## Search among sheets that contain chlorine for a target electron affinity

Which of 10 sheets that contain chlorine reaches an electron affinity of 5.1 eV? A deviation of up to 0.1 eV is accepted. The candidates are calculated one after the other, using LDA in GPAW 26.7.0. Structures were not relaxed in this step. They had been relaxed beforehand with rev-vdW-DF2. The following table gives the band gap of the candidates. These values come from earlier calculations.

| candidate | form | band gap (eV) |
|---|---|---|
| MnCl2 | single layer | 1.3 |
| NiCl2 | 2 layers | 0.7 |
| PbCl2 | parallel, Cl over Cl | 2.8 |
| CoIrCl6 | 2 layers | 0.8 |
| MnGeCl6 | 2 layers | 0.5 |
| CrCl3 | 2 layers | 1.5 |
| MgCl2 | 2 layers | 5.5 |
| Ag2ReCl6 | single layer | 0.4 |
| PbHClO | 2 layers | 2.7 |
| GeSnPCl | 2 layers | 1.0 |

Earlier results cover sheets that contain chlorine. Within this group, the electron affinity is mostly smaller when the band gap is larger. This trend guides the next choice. NiCl2 is calculated first. It gives 5.9 eV. Too high. The next pick is CrCl3, whose band gap is larger, at 1.5 eV. It gives 5.2 eV. The tolerance is met. This crystal is the result of the search.